# Searching crystals that contain lead for a given longitudinal speed of sound

Which of 14 crystals that contain lead has a longitudinal speed of sound of 4.326 km/s, within 0.090 km/s? Candidates are calculated one by one with PBEsol in VASP 6.6.1.

For each candidate, earlier calculations have already given the volume per atom:

\begin{tabular}{lr}
\hline
candidate & volume per atom (Å³) \\
\hline
Ga2PbH2 (P-3m1) & 15.01 \\
HfTiPb2O6 (P4/mmm) & 13.00 \\
SrPbF4 (R-3m) & 16.52 \\
Ge3Pb (P-4m2) & 26.98 \\
MgPbS2 (Pmmn) & 21.74 \\
LaPd2Pb (P4/mmm) & 21.45 \\
TiPbSeO2 (P4mm) & 17.42 \\
Ba2SnPbO6 (P4/mmm) & 14.96 \\
Pb3TeSe2 (P-3m1) & 30.00 \\
ZrPb2O6 (P-3m1) & 12.07 \\
SnPb2Se3 (P-3m1) & 27.56 \\
CaPbSe2 (P4/mmm) & 27.06 \\
CsPbCl3 (cubic perovskite) & 35.37 \\
Pb3Te2S (P-3m1) & 30.63 \\
\hline
\end{tabular}

The choice rests on earlier results for crystals that contain lead. There, the longitudinal speed of sound is mostly lower where the volume per atom is larger.

1. SnPb2Se3 comes first, with a longitudinal speed of sound of 3.519 km/s.
2. The last result is below the target, so the search moves to a smaller volume per atom. LaPd2Pb, with 21.45 Å³, gives 3.336 km/s.
3. Against the tendency, LaPd2Pb landed further from the target. Clearly volume per atom alone does not decide. To bring the value up, the next candidate has a smaller volume per atom: ZrPb2O6 (12.07 Å³). It returns 5.074 km/s.
4. The last two points suggest, on a straight line, a volume per atom of about 16.11 Å³. With 16.52 Å³, SrPbF4 is the closest remaining choice, giving 4.278 km/s.

Done in four runs: this crystal is the one that was looked for.